PBE0@PBE calculations in GPAW 26.7.0 are used to find the strain along [100] under uniaxial stress at which the minimum direct gap of In2SiGeO7 (Cm) equals 5.007 eV to within 0.006 eV. The structures were not relaxed with the method used for these calculations. They come from an earlier relaxation with PBEsol. Runs are available at -1.5, -0.75, 0, +0.75 and +1.5 % and at no other settings.

We begin at 0 % and obtain 5.033 eV.

The result is too high, but a single run says nothing about which way to go. A second run at −1.5 % gives 5.099 eV.

Drawing a straight line through the last two points puts the target near +0.59 %. We run the closest available setting, +0.75 %, and obtain 5.004 eV.

That is within the tolerance, and the search stops here, after three runs in total.

For reference, the runs are listed below in the order in which they were made.

```
strain (%)	minimum direct gap (eV)
0	5.033
-1.5	5.099
0.75	5.004
```